**Tuning the mean nearest-neighbour distance of GaAs (zinc blende) by biaxial strain in the (001) plane**

Using GFN1-xTB in tblite 0.8.0, I searched for the biaxial strain in the (001) plane at which GaAs (zinc blende) has a mean nearest-neighbour distance of 2.4742 Å, within 0.0020 Å. My runs can be set up at -4.5, -3, -1.5 and 0 % and nowhere else.

At -1.5 %, the first run gives 2.4890 Å. The current value is too high. From physics, stretching a crystal usually moves its atoms apart. The next setting is therefore -4.5 %, and there the value is 2.4634 Å. The linear estimate from the last two runs is about -3.2 %. I used -3 %, the nearest setting available, and it gives 2.4753 Å. I accepted this value, since it lies within the tolerance, and made no further runs.

The following table repeats each run described above, in the sequence in which it was made.

```
strain (%),mean nearest-neighbour distance (Å)
-1.5,2.4890
-4.5,2.4634
-3,2.4753
```